To find which of 11 elemental crystals has a maximum zone-centre phonon frequency without LO shift of 232 cm⁻¹ within 10 cm⁻¹, we run MACE-MPA-0 calculations in MACE, one candidate at a time. Earlier calculations give the volume per atom of each candidate, as listed below.

| candidate | volume per atom (Å³) |
|---|---|
| Cu (hcp) | 12.0 |
| Er (hcp) | 30.5 |
| Rh (hcp) | 14.1 |
| Pd (hcp) | 15.6 |
| Au (R-3m) | 18.1 |
| Na (hcp) | 36.5 |
| Y (hcp) | 32.4 |
| Ta (hcp) | 18.6 |
| Si (P6_3/mmc) | 20.5 |
| C (P6_3/mmc) | 5.8 |
| V (hcp) | 13.6 |

Earlier work on elemental crystals suggests a helpful rule for them: where the volume per atom is larger, the maximum zone-centre phonon frequency without LO shift is mostly lower. This guides the choice.

We begin with Au, whose maximum zone-centre phonon frequency without LO shift comes out as 114 cm⁻¹. With the result below the target, we try Rh, whose volume per atom of 14.1 Å³ is smaller. Its result is 222 cm⁻¹. The result of 222 cm⁻¹ for Rh is close enough to 232 cm⁻¹, so we stop here after two runs.